We want to know at which share of Pb replaced by Ag the mean nearest-neighbour distance of Pb (fcc) reaches 2.94 Å, within 0.03 Å. We answer this with PET-OMAD-S calculations in UPET 0.3.1. Runs are available at 0, 25, 50, 75 and 100 % and at no other settings.

Starting at 100 %, we get a result of 2.86 Å. With the starting setting at the edge of what is available and its result below the target, the search can only proceed in one direction. It moves to 50 %, where the calculation returns 3.10 Å. Fitting a straight line through the last two runs, we expect the target near 83 %. The closest setting available is 75 %, and there the result is 3.01 Å. The target of 2.94 Å is bracketed by the results of the adjacent settings 75 % and 100 %, and neither result lies within the tolerance. This ends the search without a match. The best available is 75 %, with 3.01 Å, while a straight line between the two results gives about 87 % as the setting that would reach the target.